Finding a suitable minimum direct gap among crystals that contain silicon

In this example we search 8 crystals that contain silicon for one with a minimum direct gap of 4.600 eV, within 0.100 eV. Each candidate's minimum direct gap is calculated in turn with revPBE in SIESTA. A separate method, PBE, was used to relax the crystal structures before these calculations were run. The following table gives the mean atomic mass of each candidate. These values are already known.

```
candidate	structure	mean atomic mass (u)
SiO2	P3_221	20.0
Mg4HfSiO8	C2/m	30.8
Si2GeSn3N8	Pm	42.6
SiC	zinc blende	20.0
Si7GeC8	R3m	22.8
MgZnSi2O6	R3	24.2
SiC	P3m1	20.0
Si2CO6	C222	18.2
```

A helpful pattern from earlier results on crystals that contain silicon is that a higher mean atomic mass usually comes with a smaller minimum direct gap. We follow it when choosing.

1. First, SiO2: the calculation gives 6.302 eV.
2. The result is above the target, so the next candidate should have a higher mean atomic mass. We choose Mg4HfSiO8, with 30.8 u, and get 3.443 eV.
3. A straight line through the last two results puts the target at a mean atomic mass of about 26.4 u. Of the crystals left, MgZnSi2O6 comes nearest, with 24.2 u, and it gives 4.645 eV.

This is close enough, so this crystal is our answer after three runs.